Searching crystals of space group R3 that contain nitrogen for a chosen bulk modulus

Using PET-OMat-S in UPET, we search 12 crystals of space group R3 that contain nitrogen for one with a bulk modulus of 184.6 GPa, allowing a deviation of 9.0 GPa. Candidates are calculated one at a time.

For each candidate we already have the volume per atom from previous calculations:

```json
[
  {"candidate": "Zr3Si3N8", "volume per atom (Å³)": 12.046},
  {"candidate": "In8AsN7", "volume per atom (Å³)": 16.191},
  {"candidate": "CrAlMo4N6", "volume per atom (Å³)": 9.595},
  {"candidate": "Cr2W3MoN6", "volume per atom (Å³)": 9.543},
  {"candidate": "Al2Ga3InN6", "volume per atom (Å³)": 11.986},
  {"candidate": "Sc2Ga3InN6", "volume per atom (Å³)": 13.455},
  {"candidate": "Zr3Hf3C2N2", "volume per atom (Å³)": 14.676},
  {"candidate": "TaWMoN3", "volume per atom (Å³)": 10.506},
  {"candidate": "Hf3Si3N8", "volume per atom (Å³)": 11.845},
  {"candidate": "CrW3Mo2N6", "volume per atom (Å³)": 9.839},
  {"candidate": "Ge3Sn3N8", "volume per atom (Å³)": 13.576},
  {"candidate": "Ti3Si3N8", "volume per atom (Å³)": 11.306}
]
```

For crystals of space group R3 that contain nitrogen, a larger volume per atom has mostly gone together with a lower bulk modulus in earlier results, and this helps us decide which candidate to try.

1. The first candidate is TaWMoN3, with a bulk modulus of 358.1 GPa.
2. Too high. The next choice is Zr3Hf3C2N2, with a larger volume per atom of 14.676 Å³, and it yields 183.7 GPa.

This result meets the tolerance, so this crystal is the one we wanted.